We run MACE with MACE-MPA-0 at several values of the strain along [0001] under uniaxial stress until the uniaxial stress of CrFeO3 (R-3) lies within 0.400 GPa of 4.045 GPa. Runs are possible only at -2.4, -1.2, +1.2 and +2.4 %, and the search therefore stays within this set.

We begin with a run at +1.2 %. It gives 1.788 GPa.

The current value is too low. Since more stretching needs more tensile stress, the search moves to +2.4 %, which gives 3.789 GPa. The value falls within the tolerance. We stop the search.